Setting the effective hole mass of MoS2 (P6_3/mmc) by varying the biaxial strain in the (0001) plane

Calculations with PBE+SOC in GPAW 26.7.0 are used to find the biaxial strain in the (0001) plane at which MoS2 (P6_3/mmc) has an effective hole mass of 0.797 mₑ, to within 0.008 mₑ. Structures relaxed previously with PBE+D3(BJ) were used for these calculations. No settings other than -1.6, -0.8, 0, +0.8 and +1.6 % were considered in the runs.

A first run at 0 % gives 0.716 mₑ. This is too low, and the direction of the required change is not known from one run, so a second run is made at -0.8 %. It gives 0.756 mₑ. From the last two runs, a straight line suggests about -1.62 %. The closest setting available is -1.6 %, which yields 0.802 mₑ. The target is thus met within the tolerance after three runs.